### Finding the biaxial strain in the (100) plane that gives SnO2 (rutile) the wanted effective hole mass

This section looks for the biaxial strain in the (100) plane that brings the effective hole mass of SnO2 (rutile) to 1.481 mₑ within 0.004 mₑ. Each run is an HSE06 calculation in VASP. The settings we are able to run are -2.25, -1.5, -0.75 and 0 %, and no others.

At 0 %, our first calculation gives 1.393 mₑ. The first run used the setting at one end of the range, and its result was too low. That leaves only the settings on one side, so the next run uses -0.75 %, which gives 1.394 mₑ.

The last step went the right way but not far enough, so we go further, to -1.5 %. That gives 1.424 mₑ. The direction was right but the step was too small. Going on to -2.25 %, we get 1.479 mₑ. The result lies within the tolerance, which completes the search.